Calculations with PBEsol in GPAW are used to find the pressure at which the band gap of Rb2SnCl6 (Fm-3m) comes to 2.265 eV, within 0.010 eV. The available runs cover 0, 0.5, 1, 1.5 and 2 GPa and nothing in between.

Starting from 0 GPa, the calculation gives 2.439 eV. The search began at one boundary of the settings, where the value proved too high. Moving to the only side left, it tries 1 GPa and finds 2.316 eV. The last two results, joined by a straight line, suggest about 1.41 GPa. At 1.5 GPa, the nearest setting on offer, the value is 2.270 eV. With the target reached within the tolerance, no further runs are needed. In total the search took three runs.